### Screening crystals of space group P3m1 that contain carbon by density of states near the Fermi level

The search covers 10 crystals of space group P3m1 that contain carbon. The goal is a density of states near the Fermi level within 0.01 states/eV per atom of 0.19 states/eV per atom, computed with rev-vdW-DF2 in Quantum ESPRESSO for one candidate after another. The table lists the mean nearest-neighbour distance of each candidate, taken from earlier calculations.

```
candidate    mean nearest-neighbour distance (Å)
Ta2Ge2SnC                                   2.37
Zr2Ge2SnC                                   2.44
PtSnPbC                                     2.37
Hf2Ge2SnC                                   2.42
Ge3Sn2C3                                    2.06
Ti2Ge2SnC                                   2.33
Si5GeC4                                     1.94
Si3GeSnC3                                   2.01
GeSn2C3                                     1.98
Mo3Ge2Sn2C3                                 2.24
```

Earlier results for crystals of space group P3m1 that contain carbon show that those with a larger mean nearest-neighbour distance mostly have a higher density of states near the Fermi level. This guides the choice. We begin with Ge3Sn2C3. Its density of states near the Fermi level comes out as 0.32 states/eV per atom. The last result is above the target, so Si5GeC4 follows, whose mean nearest-neighbour distance of 1.94 Å is smaller. It yields 0.20 states/eV per atom. This crystal is the one that was looked for, so the search ends after two runs.